I now ask what strain along [001] under uniaxial stress brings the mean nearest-neighbour distance of Al3AsP2 (Imm2) to 2.384 Å, allowing a tolerance of 0.001 Å. To find out, I carried out a series of PBEsol calculations in Quantum ESPRESSO. Calculations are available only at the following settings: -1, 0, +1 and +2 %.

The run at 0 %, with which I began, gives 2.380 Å. The search has so far produced a value that is too low. As stretching a crystal usually moves its atoms apart, the setting to try next is +2 %. Its result is 2.386 Å. Drawing a straight line through the two most recent points, I expect the target at about +1.3 %. The nearest setting I can use is +1 %, giving 2.383 Å. The result falls within the tolerance, and three runs were enough to reach it.